Among 15 crystals of three elements, I looked for a maximum zone-centre phonon frequency without LO shift of 742 cm⁻¹ to within 20 cm⁻¹, calculating one candidate at a time with LDA in Quantum ESPRESSO 7.5.

The table below lists the volume per atom for every candidate, taken from earlier calculations.

```
candidate         structure  volume per atom (Å³)
Li2AuAs             Heusler                13.958
YTlS2                  R-3m                24.172
Al2PN                  R-3m                11.563
B2AsN                 P-4m2                 9.267
InCuO2             P6_3/mmc                13.111
CsBiF6                  R-3                16.591
Sc5GaN6               P-62m                12.441
TiSnO3     cubic perovskite                11.534
K3ClO                 Pm-3m                24.669
MgGeN2                I-42d                11.476
TiSi4C5                 R3m                10.598
NaLi2As             Heusler                15.409
Al2AsP                P-4m2                21.169
YGaN2                  P3m1                14.213
GaAlAs2              Pmc2_1                22.232
```

To pick the next candidate, I leaned on a pattern seen in earlier results for crystals of three elements: where the volume per atom is larger, the maximum zone-centre phonon frequency without LO shift is mostly lower. I began with Li2AuAs and got 368 cm⁻¹. The value is too low, so the next candidate has a smaller volume per atom: B2AsN, at 9.267 Å³, giving 850 cm⁻¹. A linear estimate points to a volume per atom of roughly 10.318 Å³. Among the remaining crystals, TiSi4C5 is closest at 10.598 Å³, and its result is 899 cm⁻¹. Against the rule of thumb, the result for TiSi4C5 drifted away from the target. The volume per atom alone does not decide, and I went on. Since the value is too high, I chose InCuO2, with a volume per atom of 13.111 Å³, which is larger. The result is 745 cm⁻¹. This crystal fits the target of 742 cm⁻¹, and I stopped there after four runs.